Using PBE in VASP, I vary the share of Pt replaced by Ag until the density of states near the Fermi level of Pt (fcc) is 0.71 states/eV per atom to within 0.03 states/eV per atom. I can only run the calculations at 25, 50, 75 and 100 %.

First setting tried: 25 %. Result: 0.93 states/eV per atom. My starting point was already at the end of the range, and the result there was too high. That leaves only one direction to go, so the next run was 75 %, which gave 0.32 states/eV per atom. Drawing a straight line through the last two points puts the target near 43 %. At 50 %, the nearest available, the result is 0.71 states/eV per atom. That matches 0.71 states/eV per atom within tolerance. Done.